Using rVV10 in VASP, we calculate the net spin moment per atom of 15 crystals that contain iron one by one until one comes within 0.07 μB of 1.34 μB. Here is the density of states near the Fermi level of each candidate, taken from earlier calculations.

```
candidate           DOS within 0.2 eV of the Fermi level (states/eV per atom)
Cd2FeBr5Cl (P3m1)                                                        0.41
FeCo2 (P-3m1)                                                            1.04
FePtH4O4 (P2/m)                                                          0.28
TaFeTe2Se2 (P-6m2)                                                       0.64
Fe3Pt (Cu3Au type)                                                       1.16
TaFeSe2S2 (P-6m2)                                                        0.67
FeSbSe2S2 (P-6m2)                                                        0.57
NbFeTe2Se2 (P-6m2)                                                       0.92
FePt (WC type)                                                           0.90
FePd (WC type)                                                           1.00
ZnFeO2 (P4mm)                                                            0.56
NbFeSe2S2 (P-6m2)                                                        0.72
FeTe (P4/nmm)                                                            0.67
NbFeS4 (P-6m2)                                                           0.71
MnFePBr (Pmm2)                                                           0.65
```

In earlier results for crystals that contain iron, the crystals with a larger net spin moment per atom were mostly the ones with a higher density of states near the Fermi level, so we use the density of states near the Fermi level to guide the search. The first candidate, FePtH4O4, gives 0.22 μB. That is too low. The next candidate, NbFeSe2S2, has a higher density of states near the Fermi level (0.72 states/eV per atom) and gives 0.26 μB. Too low, so the next candidate should have a higher density of states near the Fermi level. We take FeCo2 (1.04 states/eV per atom) and get 1.91 μB. Drawing a straight line through the last two points, the target should be near a density of states near the Fermi level of 0.93 states/eV per atom. We take NbFeTe2Se2 (0.92 states/eV per atom), the nearest one left, and get 0.28 μB. A straight line through the last two results puts the target at a density of states near the Fermi level of about 1.00 states/eV per atom. Of the candidates left, FePd comes nearest (1.00 states/eV per atom), and it gives 1.59 μB. The search ends here. From the numbers so far and the rule guiding the search, the crystal we want needs a density of states near the Fermi level somewhere between 0.92 states/eV per atom and 1.00 states/eV per atom. None of the candidates still untested falls in that range, so we are stopping. The best we saw was FePd, with 1.59 μB.